## Finding a crystal with a chosen substitution energy among chromium-doped crystals

Among 11 chromium-doped crystals, we seek one whose substitution energy equals −0.482 eV within 0.050 eV, evaluating the candidates one after another with rev-vdW-DF2 in VASP 6.6.1. The candidates and their distances to the site's neighbours, known from earlier calculations, are listed below.

| candidate | crystal structure | defect | mean distance to neighbours (Å) |
|---|---|---|---|
| NbMoSe2S2 | P-6m2 | Cr-doped, cell of 24 atoms | 2.464 |
| HfVS4 | P-3m1 | Cr-doped, cell of 24 atoms | 2.398 |
| FeI2 | CdI2 type | Cr-doped, cell of 24 atoms | 2.766 |
| Pt3Se5S | P3m1 | Cr-doped, cell of 36 atoms | 2.487 |
| PtSe2 | CdI2 type | Cr-doped, cell of 27 atoms | 2.505 |
| GeSe2 | CdI2 type | Cr-doped, cell of 27 atoms | 2.494 |
| NiTe2 | C2/m | Cr-doped, −0.75% biaxial strain in the (10-10) plane, cell of 24 atoms | 2.652 |
| NbSnS4 | P3m1 | Cr-doped, cell of 24 atoms | 2.445 |
| PtSnSe4 | P-3m1 | Cr-doped, cell of 24 atoms | 2.541 |
| TaPtSe4 | P-3m1 | Cr-doped, cell of 24 atoms | 2.495 |
| ZrTaTe4 | P-3m1 | Cr-doped, cell of 24 atoms | 2.750 |

Since earlier results for chromium-doped crystals show a larger distance to the site's neighbours mostly accompanying a lower substitution energy, the search among them relied on this tendency. We begin with Cr-doped NiTe2, which gives 0.710 eV. The value exceeds the target, so the next candidate has a larger distance to the site's neighbours. This is Cr-doped FeI2, with 2.766 Å, and it gives −0.478 eV. This is the crystal that was sought, and the search ends here.